Reaching a chosen density in BaAu4Bi2 (R-3m) by adjusting the biaxial strain in the (0001) plane

This work finds, by PBE calculations with VASP, the biaxial strain in the (0001) plane for which the density of BaAu4Bi2 (R-3m) equals 11.235 g/cm³ to within 0.020 g/cm³. Within this study, simulations are restricted to -2, -1, 0, +1 and +2 %.

At +2 %, the initial calculation yields 11.137 g/cm³. At this stage the result is too low. It is known that stretching a crystal usually lowers its density. The search therefore moves to +1 %, which yields 11.247 g/cm³. This value is within the tolerance, and the search stops here after two runs.